For Cu2SiS3 (Cmc2_1), the strain along [100] under uniaxial stress is sought at which its minimum direct gap comes to 1.450 eV, within 0.005 eV, by means of SG4 calculations performed with VASP 6.6.1. Calculations are available only at -2, -1, 0, +1 and +2 %, so the answer can be given only in terms of these settings.

At 0 %, the initial run produces 1.479 eV. Since the result is too high and the direction of change is not yet known, a second run is carried out at -2 %, which yields 1.417 eV. A linear estimate based on the last two runs puts the target near -0.9 %. Since the closest setting available is -1 %, the run is made there, with a result of 1.450 eV. This falls within the tolerance around the target of 1.450 eV, so the search closes after three runs.